Strain along [010] under uniaxial stress as a control on the volume per atom of NiPtGe2 (Pmn2_1)

For NiPtGe2 (Pmn2_1), the question is which strain along [010] under uniaxial stress yields a volume per atom of 15.494 Å³ within 0.004 Å³. Calculations with PET-OMat-S, carried out in UPET, provide the answer. No settings other than -3, -2, -1 and 0 % were considered in the runs.

At -3 %, the initial run returns 15.565 Å³. A value that is too high at the very end of the range leaves only one direction open. The search accordingly moves to -2 %, where the result is 15.530 Å³.

The last two runs, joined by a straight line, point to roughly -1.0 %. At -1 %, the closest setting available, the value is 15.495 Å³. With the result now inside the tolerance, the search ends. It required three runs in all.